This search looked for the biaxial strain in the (0001) plane that brought the mean nearest-neighbour distance of Ti3Al (P6_3/mmc) to 2.7861 Å, with a tolerance of 0.0030 Å, using r2SCAN in VASP. Calculations could be carried out only at -2.25, -1.5, -0.75 and 0 %.

At −2.25 %, the first run gave 2.7657 Å. The run left the value too low. As stretching a crystal usually moves its atoms apart, the setting was moved to −1.5 %, and the result was 2.7857 Å. The tolerance was met at this point, and the search ended.